Here is how I found the share of Al replaced by Zn at which Al (hcp) has a density of 7.842 g/cm³, to within 0.200 g/cm³. All runs were done with PBEsol in GPAW. Bear in mind that the calculations can be set up at 0, 25, 50, 75 and 100 % and at no other settings.

The first setting was 0 %, with a result of 2.737 g/cm³. Since the starting run sat at the extreme end of the range and its result was already too low, the search could only move the other way. I tried 50 % next and got 4.959 g/cm³. That step went the right way but not far enough, so I went further on to 100 %, which gave 7.712 g/cm³. Since this lies within the tolerance, the search was complete after three runs.